Adjusting the biaxial strain in the (001) plane to set the mean nearest-neighbour distance of Ni5Ir3Si6Ge2 (Pm)

For Ni5Ir3Si6Ge2 (Pm), the aim was to find the biaxial strain in the (001) plane at which the mean nearest-neighbour distance came to 2.3410 Å, to within 0.0010 Å. This was done by calculations with PBE, using VASP. Calculations could be performed at -2, -1, 0, +1 and +2 %, and at these settings alone.

At 0 %, the first calculation yielded 2.3457 Å.

So far the result had been too high. It is known that stretching a crystal usually moves its atoms apart. The search therefore moved to -2 %, and this gave 2.3355 Å.

A linear estimate from the last two runs placed the target near -0.9 %. The run was made at the nearest available setting, -1 %, and gave 2.3407 Å.

With this value inside the tolerance, the search was complete after three runs.